# Tuning the density of ZrHfTi2Si4 (Pm) by biaxial strain in the (010) plane

Exercise: at which biaxial strain in the (010) plane does the density of ZrHfTi2Si4 (Pm) reach 5.91 g/cm³, within 0.01 g/cm³? We answer this with SevenNet-l3i5 calculations in SevenNet. Consider only 0, +1, +2 and +3 %, since runs at any other setting are not possible here.

We begin at 0 % and obtain 6.09 g/cm³. With the value too high, the next setting is chosen on the side indicated by the fact that stretching a crystal usually lowers its density. This is +2 %, and the result is 5.97 g/cm³. From the last two runs, a linear estimate gives +3.0 %. The run at the nearest setting, +3 %, yields 5.91 g/cm³. The result is within the tolerance of the target value, so no further run is needed. The search took three runs.